My aim was to find a crystal among 9 crystals that contain chlorine with a volume per atom of 33.5 Å³, allowing a deviation of 0.5 Å³. Each candidate was calculated separately with PBEsol in Quantum ESPRESSO 7.5.

The candidates and their known mean atomic mass are given in the following table.

```
candidate  structure  mean atomic mass (u)
LiGaPdCl6      P-31c                    44
CsSrCl3         Cmcm                    65
Li4Br3Cl       Pm-3m                    38
ZnCdCl4          I-4                    53
CsRbSCl6      P4/nmm                    51
CaCl2         rutile                    37
Sr3AsCl3       Pm-3m                    63
Mg2MoN2Cl      P-6m2                    35
CoCl3      ReO3 type                    41
```

I chose the next candidate based on earlier results for crystals that contain chlorine, where a higher mean atomic mass usually comes with a larger volume per atom.

1. I started with CaCl2, which gave 27.7 Å³.
2. To bring the result up, I went to CsRbSCl6, which has a higher mean atomic mass (51 u). Its result was 27.8 Å³.
3. This was too low, so I chose a crystal with a higher mean atomic mass next: Sr3AsCl3, whose mean atomic mass is 63 u. It gave 31.1 Å³.
4. Because the result was too low, I looked for a higher mean atomic mass and chose CsSrCl3 at 65 u. I got 33.2 Å³.

So this is the crystal I was searching for, and I stopped at this point.